Finding the pressure that gives LaAgO2 (P6_3/mmc) the wanted mean nearest-neighbour distance

Goal: find the pressure at which LaAgO2 (P6_3/mmc) has a mean nearest-neighbour distance of 2.072 Å, give or take 0.004 Å. Method: LDA in CP2K 2026.2. The settings we could run are 0, 5, 10 and 20 GPa. Nothing in between was computed.

At 0 GPa the result is 2.106 Å. The value so far is too high. Since pressure usually brings the atoms closer together, the next run goes to 5 GPa, which gives 2.081 Å. The last step went the right way but not far enough, so next is 10 GPa, further on. It gives 2.059 Å. Neither 5 GPa nor 10 GPa gets within the tolerance, although the target of 2.072 Å lies between their results and the two settings are neighbours. Closest result: 2.081 Å, from 5 GPa. By linear interpolation the target corresponds to about 7.0 GPa.